Searching among crystals of space group P-3m1 that contain sulfur for a wanted electronic permittivity

The question here was which of the 10 crystals of space group P-3m1 that contain sulfur reaches an electronic permittivity of 10.638 to within 0.200. I used PBE+D3(BJ) in VASP 6.6.1 and calculated the candidates one after the other. The table below lists the band gap of each candidate, taken from earlier calculations.

| candidate | band gap (eV) |
|---|---|
| Al2SeS | 1.2 |
| Al2S3 | 1.0 |
| WMoS4 | 0.8 |
| PtSn2S6 | 0.6 |
| Pd3P2S8 | 1.4 |
| ZrHf2S6 | 0.7 |
| ZrSn2S6 | 0.9 |
| HfSnS4 | 0.9 |
| HfSn2S6 | 1.0 |
| PtSnS4 | 0.6 |

I chose the next candidate based on earlier results for crystals of space group P-3m1 that contain sulfur, where a larger band gap usually comes with a lower electronic permittivity.

For Al2SeS, the first candidate, I got an electronic permittivity of 6.372.

Because the result was too low, I looked for a smaller band gap and chose ZrHf2S6 at 0.7 eV. I got 9.429.

To bring the result up, I went to PtSn2S6, which has a smaller band gap (0.6 eV). Its result was 10.751.

This crystal matches the target of 10.638 within the tolerance, which ended my search.